To find the pressure at which the lattice parameter b of NbWAsP3 (Cm) comes to 3.1784 Å (within 0.0060 Å), I ran PBEsol calculations in CP2K. Settings other than 0, 4, 8 and 16 GPa could not be run, so only those values are covered.

The first run, at 0 GPa, gives 3.2408 Å. The value so far is too high. Since pressure usually shortens the lattice parameters, the next setting to try is 8 GPa, which gave 3.1758 Å. Close enough: the result is within tolerance, and two runs were needed in total.